# Setting the density of states near the Fermi level of Hf2Ge (I4/mcm) through the choice of thickness of a film with (101) faces

We look for the thickness of a film with (101) faces that brings the density of states near the Fermi level of Hf2Ge (I4/mcm) to 0.83 states/eV per atom, to within 0.02 states/eV per atom, with r2SCAN calculations run in VASP. No setting other than 4.1, 6.1, 8.2 and 10.2 Å can be run.

The first run, at 8.2 Å, gives 0.62 states/eV per atom. The value falls short of the target. To find the direction, a second run is made at 4.1 Å. It gives 0.95 states/eV per atom. The target lies between the results at 4.1 Å and 8.2 Å, so the next run is at 6.1 Å: 0.83 states/eV per atom. The result is close enough to 0.83 states/eV per atom, and the search ends here.